To find the share of S replaced by Se at which ReW2MoS8 (single layer) has a lattice parameter b of 11.1405 Å (within 0.0300 Å), I ran MACE-MPA-0 calculations in MACE 0.3.16. Runs are restricted to the following settings: 0, 12.5, 50, 87.5 and 100 %.

Starting at 50 %, the result is 11.3903 Å. The value is above the target. With a single point the direction is unknown, so I tried 87.5 % next, which gives 11.6841 Å. Drawing a straight line through the last two results gives roughly 18 %. The next run is at 12.5 %, the nearest available setting, and gives 11.2173 Å. Linearly, the last two runs point to about 0 %. The nearest setting is 0 %, and the calculation there gives 11.1356 Å. This is close enough to 11.1405 Å, and the search ends after four runs.